Screening crystals that contain gallium by minimum direct gap

There are 9 crystals that contain gallium to choose from. We want one whose minimum direct gap is 0.160 eV, within 0.020 eV, and we calculate one candidate at a time with optB88-vdW in VASP. Before these calculations, each structure had been relaxed with PBE+D3(BJ). We start from what is known. The following table lists the mean atomic mass of each candidate.

```
candidate	mean atomic mass (u)
Ga4Se3S (P3m1)	68.48
Ga2SeS (P-6m2)	62.62
GaInS2 (P-3m1)	62.17
GaInSeS (P3m1)	73.89
GaInTeSe (P3m1)	97.78
GaInS2 (P6_3mc)	62.17
Ga7InSe8 (P3m1)	77.17
Ga2SeS (P-3m1)	62.62
GaCuCl4 (P2/m)	45.84
```

For crystals that contain gallium, earlier results suggest a pattern. Where the mean atomic mass is higher, the minimum direct gap is mostly smaller. We let this guide the search.

The first candidate is Ga2SeS (P-6m2), which gives 0.998 eV. The value is above the target. We therefore choose GaInTeSe, which has a higher mean atomic mass of 97.78 u, and obtain 0.164 eV. This is within the tolerance of the target, so this crystal is the one we were looking for.